## Crystals that contain aluminium: looking for a given formation energy

Using r2SCAN in VASP 6.6.1, we calculate the formation energy of candidates from a set of 12 crystals that contain aluminium, one at a time, until one lies within 0.0800 eV/atom of −0.6776 eV/atom.

We start from the volume per atom of each candidate, which earlier calculations provide. The table shows the values.

| candidate | structure | volume per atom (Å³) |
|---|---|---|
| Al4CoPtRh2 | Cmmm | 13.126 |
| Nb6AlSnC2 | Fm-3m | 16.106 |
| Nb3AlAgMo3 | Pmm2 | 16.511 |
| AlGaIn2Sb4 | P-4m2 | 32.084 |
| Ta2Al5Pt | P4/mmm | 15.821 |
| AlBiO3 | I4/mcm | 10.701 |
| Al3InSb2As2 | P-4m2 | 27.482 |
| Al5SbP2N2 | R3m | 17.276 |
| AlSbO4 | P3_121 | 15.291 |
| AlGa4Sb2As3 | R3m | 25.295 |
| Al3GaIn4N8 | P3m1 | 13.081 |
| AlGaInN3 | I4mm | 10.901 |

Within crystals that contain aluminium, earlier results link the two properties. Crystals with a larger volume per atom mostly have a higher formation energy, and we pick the next candidate with this in mind.

Our first candidate, Ta2Al5Pt, gives a formation energy of −0.3248 eV/atom. To bring the result down, we choose Al3GaIn4N8, whose volume per atom of 13.081 Å³ is smaller. Its result is −0.6612 eV/atom. This crystal meets the target of −0.6776 eV/atom within the tolerance, so we stop after two runs.